Task: among 9 crystals of three elements, find one with an effective electron mass of 0.25 mₑ, within 0.02 mₑ. Method: r2SCAN. Program: GPAW 26.7.0. One candidate per run. Table: minimum direct gap for each candidate, from earlier calculations.

| candidate | minimum direct gap (eV) |
|---|---|
| CaInBr3 (Pnma) | 3.2 |
| Si3Ge2O10 (Imm2) | 5.5 |
| SnSiO4 (P-6m2) | 3.6 |
| K4CdAs2 (R-3m) | 1.1 |
| TlGeI3 (R3m) | 1.1 |
| CsZnCl3 (cubic perovskite) | 2.3 |
| Na2SnAs2 (Ibam) | 1.3 |
| MgCdTe2 (P3m1) | 1.9 |
| K3SiF7 (P4/mbm) | 7.2 |

Earlier data on crystals of three elements: minimum direct gap and effective electron mass mostly rise together. So a larger minimum direct gap points to a larger effective electron mass. This guides the selection. First candidate: MgCdTe2. Its effective electron mass comes out at 0.14 mₑ. The last result is too low, so the search moves to a larger minimum direct gap. SnSiO4 (3.6 eV) gives 0.58 mₑ. A straight line through the last two results puts the target at a minimum direct gap of about 2.3 eV. Closest among those left is CsZnCl3 (2.3 eV), which gives 0.25 mₑ. This is the crystal we were looking for. No further candidate is needed.